The aim was a lattice parameter a of 7.5283 Å for Zn2Hg4Te3Se3 (Pm), to within 0.0100 Å, by adjusting the share of Se replaced by S. The calculations used PET-OMAD-S in UPET 0.3.1. Please keep in mind that only 0, 33.3, 66.7 and 100 % can be computed. Intermediate settings are not accessible.

At 33.3 %, the calculation gives 7.4771 Å.
The value is below the target. Since one point does not indicate the direction, I tried 66.7 % next, which gave 7.3902 Å.
A straight line through the last two runs reaches the target at about 14 %. The nearest available setting is 0 %, which gave 7.5325 Å.
With the result inside the tolerance, the search stops at this point.